We have 9 point defects in crystals that contain molybdenum to choose from. We want one with a change in volume per atom of 1.686 %, give or take 0.100 %. Each candidate is calculated in turn with rev-vdW-DF2 in VASP 6.6.1. Earlier calculations give the distance to the site's neighbours of each candidate. Here they are.

```
candidate    crystal structure                      defect  mean distance to neighbours (Å)
W3MoTe8                   Imm2                    6.25% Bi                           2.8786
WMoTe2Se2                P-6m2                       25% P                           2.4401
Ti3MoTe4Se4               P3m1                      25% Bi                           3.0633
MoTe2                 P6_3/mmc                       25% I                           2.8601
NbMoTe2Se2               P-6m2  In-doped, cell of 24 atoms                           2.9399
W2Mo2Te3Se5               P3m1   S-doped, cell of 36 atoms                           2.4357
WMo3S8                    Pmm2  Se-doped, cell of 24 atoms                           2.5320
HfMoTeSe3                 P3m1   V-doped, cell of 24 atoms                           2.5337
NbMoTeSe3                 P3m1  Cl-doped, cell of 24 atoms                           2.5166
```

We can lean on earlier results for point defects in crystals that contain molybdenum. In those, crystals with a larger distance to the site's neighbours mostly had a larger change in volume per atom. The choice follows this trend.

We start with Se-doped WMo3S8. The result is 1.039 %. We are below the target. So we look for a larger distance to the site's neighbours. MoTe2 with 25% I, at 2.8601 Å, gives 1.701 %. So the search ends here, after two runs. This is the crystal we wanted.